We look for a crystal among 9 sheets that contain bismuth whose ionisation energy is 5.81 eV, to within 0.08 eV. Each candidate is calculated separately with PBE, using GPAW 26.7.0. We took the crystal structures from an earlier relaxation with PBEsol.

Previous calculations provide the band gap of all candidates, and we summarise them in the table that follows.

```
candidate	band gap (eV)
AgBiCl4	1.52
BiSb3Te2Se2S2	0.64
LiBiCl4	2.89
NaBiCl4	2.85
Bi6Te6SeS2	0.91
Bi2Se3	1.16
Bi3SbTeSe5	0.75
Bi6Te6Se2S	0.89
HgBiSeS2	0.79
```

Among sheets that contain bismuth, a larger band gap mostly goes with a higher ionisation energy, as earlier results show. We use this to choose which candidate to calculate.

1. We start with Bi6Te6Se2S and obtain an ionisation energy of 5.37 eV.
2. The result is below the target. We therefore choose a candidate with a larger band gap, namely AgBiCl4 (1.52 eV), and obtain 5.98 eV.
3. Linear estimate from the last two points: a band gap of about 1.34 eV. The closest remaining candidate is Bi2Se3, at 1.16 eV, and it yields 5.56 eV.

After three runs, the search comes to an end without finding the crystal. With a target of 5.81 eV, the results and the guiding rule narrow the band gap to the range from 1.16 eV to 1.52 eV. None of the candidates not yet computed lies inside it. The result closest to the target was that of AgBiCl4, at 5.98 eV.